The biaxial strain in the plane normal to [001] required for a chosen pressure in BeO (wurtzite)

The pressure of BeO (wurtzite) depends on the biaxial strain in the plane normal to [001]. We seek the setting that gives -6.5 GPa, within 0.2 GPa, using calculations with PBE in the unnamed plane-wave code. Runs may be carried out at -4.06, -0.79, -0.37, +1.95, +2.09 and +2.72 %, and at no other settings.

At +1.95 %, the initial run gives -6.1 GPa. Because stretching a crystal lowers the pressure in it, a result that is too high tells us on which side of the current setting to look. The next run uses +2.09 % and yields -6.5 GPa. The result therefore meets the target within the tolerance. In total, two runs were needed.